The question addressed is which of 12 single layers has an electron affinity of 4.159 eV, within 0.080 eV. The electron affinity is calculated one candidate at a time with rev-vdW-DF2 in Quantum ESPRESSO 7.5.

The following table lists the band gap of the candidates, taken from earlier calculations.

| candidate | band gap (eV) |
|---|---|
| GaSe | 1.867 |
| Hf4TiSnS12 | 0.464 |
| GePbPBr | 0.768 |
| GeSnO2 | 1.779 |
| CdSnP2S6 | 1.932 |
| Bi2Sb2Te5S | 0.699 |
| Ge2PBr | 1.212 |
| HgPbTe2 | 0.462 |
| ZrSn3S8 | 0.663 |
| SbI3 | 2.163 |
| MgCl2 | 5.937 |
| Tl2O | 1.001 |

Earlier results for single layers show that those with a larger band gap mostly have a smaller electron affinity. This trend is used to guide the choice of candidates.

A first calculation was made for MgCl2, giving 2.463 eV. To bring the result up, a candidate with a smaller band gap is needed. The next calculation is for SbI3, with a band gap of 2.163 eV, and gives 4.158 eV. With this result, the crystal sought is identified, and the search is stopped.